Sought is the shear strain between [010] and [001] at which La2Br3Cl3 (Pm) has a mean nearest-neighbour distance of 2.9543 Å, within 0.0020 Å. Calculations with PBEsol in VASP are used. Results can be obtained at 0, +1.8, +3.6 and +5.4 % and at no intermediate or additional settings.

Starting at 0 %, the result is 2.9680 Å.

The opening run at the outermost setting gave too high a value. The search was accordingly continued on the only side left, with +1.8 %, for which 2.9556 Å was obtained. With this, 2.9543 Å is matched within the tolerance after two runs, and the search is closed.